The biaxial strain in the (001) plane at which the band gap of CdF2 (fluorite) reaches 5.044 eV, within 0.008 eV, is determined from HSE06@PBE calculations performed with GPAW. The crystal structures had been relaxed beforehand with r2SCAN. The search was confined to the discrete settings 0, +0.8, +1.6 and +2.4 %.

An initial run at +1.6 % yields 4.994 eV. Being too low, this value is followed by a second run at +2.4 %, which is needed to determine the direction of change and gives 4.929 eV. A straight line through the last two runs reaches the target at about +0.98 %. The nearest available setting, +0.8 %, gives 5.043 eV. The tolerance is therefore satisfied, and the search was completed after three runs.